Finding a crystal with a set band gap among crystals that contain aluminium

Out of 13 crystals that contain aluminium, we want the one with a band gap of 1.404 eV within 0.200 eV. The band gap comes from PBEsol calculations in VASP 6.6.1, done candidate by candidate.

The table below lists the formation energy of each candidate, taken from earlier calculations.

| candidate | formation energy (eV/atom) |
|---|---|
| Al2CoIr (Heusler) | -0.79 |
| AlOs2Mo (Heusler) | -0.13 |
| Ca3LaTaAl3O12 (Amm2) | -3.09 |
| Zn6Al3GaO12 (Cm) | -2.03 |
| MgHfAl2O6 (Imm2) | -3.12 |
| AlIn5Sb2As4 (Pmm2) | -0.17 |
| CsAlMo2O8 (P-3m1) | -2.36 |
| Al2GaIn3Sb6 (P-4m2) | -0.08 |
| Al7Ni5Pt2 (P2/m) | -0.76 |
| Al5SbAsP3 (Pm) | -0.41 |
| YSc2AlO6 (R3) | -3.44 |
| AlInS3 (P6_3/mmc) | -0.76 |
| Ti2AlC (P6_3/mmc) | -0.76 |

For crystals that contain aluminium, earlier results show a band gap that is mostly smaller where the formation energy is higher. We let this guide which candidate to try.

We begin with Al5SbAsP3 and obtain 0.519 eV.

Too low. The next candidate is Al2CoIr, with a lower formation energy of -0.79 eV/atom, and it gives 0.000 eV.

The result for Al2CoIr moved away from the target, against the rule of thumb, so the formation energy is not all that counts. We carry on with the search. Since we fell short, we look for a lower formation energy. Zn6Al3GaO12, at -2.03 eV/atom, gives 1.477 eV.

The result lies within the tolerance, so this crystal is the one we wanted.